**Locating the pressure at which Si5Ge2C3 (I-4m2) attains a given lattice parameter c**

We seek the pressure at which the lattice parameter c of Si5Ge2C3 (I-4m2) equals 24.755 Å to within 0.010 Å. The calculations use PBE as implemented in VASP. Runs are limited to 0, 1.5, 3, 4.5 and 6 GPa, and no intermediate settings are available.

A first calculation is made at 0 GPa and gives 24.867 Å. Physically, pressure usually shortens the lattice parameters. As the value so far is too high, the next run was made with 3 GPa, which yields 24.779 Å. A straight line through the last two runs reaches the target at about 3.8 GPa. The nearest available setting is 4.5 GPa, which gives 24.725 Å. No setting meets the tolerance. The target of 24.755 Å lies between the results for the neighbouring settings 3 GPa and 4.5 GPa, but neither is close enough. The closer of the two is 3 GPa, with 24.779 Å, and a straight line between the two results reaches the target at about 3.7 GPa.